Which of these 10 crystals that contain magnesium reaches a volume per atom of 11.553 Å³, to within 0.900 Å³? To find out, we run r2SCAN calculations in VASP, one crystal after another. We already have the mean atomic mass of all candidates. Here it is:

```json
[
  {"candidate": "RbKMg2F6", "structure": "Fm-3m", "mean atomic mass (u)": 28.72},
  {"candidate": "Mg4Ga2Ag2Se3S5", "structure": "P1", "mean atomic mass (u)": 53.10},
  {"candidate": "Mg3CoF8", "structure": "C2/m", "mean atomic mass (u)": 23.65},
  {"candidate": "MgPb2TeSe2", "structure": "I4/mmm", "mean atomic mass (u)": 120.71},
  {"candidate": "Mg3ZnSe2S2", "structure": "Cm", "mean atomic mass (u)": 45.04},
  {"candidate": "MgZnO2", "structure": "P4/mmm", "mean atomic mass (u)": 30.42},
  {"candidate": "Mg3HgSe2S2", "structure": "P3m1", "mean atomic mass (u)": 61.95},
  {"candidate": "Mg6Te4SeS", "structure": "C222", "mean atomic mass (u)": 63.94},
  {"candidate": "MgCd3Te4", "structure": "Amm2", "mean atomic mass (u)": 108.99},
  {"candidate": "Mg3Zn2CdTe6", "structure": "Pm", "mean atomic mass (u)": 90.14}
]
```

Earlier results for crystals that contain magnesium show that those with a higher mean atomic mass mostly have a larger volume per atom. This guides which candidate to try next.

1. For RbKMg2F6, the first candidate, we get 12.919 Å³.
2. That is too high, so we move to a crystal with a lower mean atomic mass: Mg3CoF8, at 23.65 u. It gives 10.940 Å³.

This is the crystal we were looking for, and the search ends here.